The task is to find the strain along [0001] under uniaxial stress at which ScTlMo2O8 (P-3m1) has a band gap of 3.329 eV, to within 0.020 eV. The band gap is calculated with PBEsol in VASP. The available settings are -2.4, -1.2, 0, +1.2 and +2.4 %, and no other values can be run.

A first run is made at 0 %, and it gives 3.455 eV.

The value is above the target. With only one run, the direction is not yet known, so we try -2.4 % as well and obtain 3.271 eV.

The linear estimate from the last two runs is about -1.6 %. The closest setting we can use is -1.2 %, and there the result is 3.365 eV.

Between the neighbouring settings -2.4 % and -1.2 % the result passes the target of 3.329 eV, but neither of them lands within the tolerance. Of the two, -1.2 % comes closest, giving 3.365 eV. Drawing a straight line between the two results, the target would be reached at about -1.7 %.